This record addresses the following question: at which strain along [100] under uniaxial stress does the density of MnSn2 (I4/mcm) reach 8.307 g/cm³, within 0.005 g/cm³? The answer is determined by calculations with PET-OMat-S in UPET. Calculations are available only at the following settings: -1, -0.5, 0, +0.5 and +1 %.

The run at -1 %, the first of the series, gives 8.412 g/cm³. As stretching a crystal usually lowers its density, and the value obtained so far was too high, the search continued with 0 %. The result was 8.365 g/cm³. A straight line through the last two runs reaches the target at about +1.23 %. The nearest available setting is +1 %, which gives 8.304 g/cm³. The search therefore ends, having required three runs in total.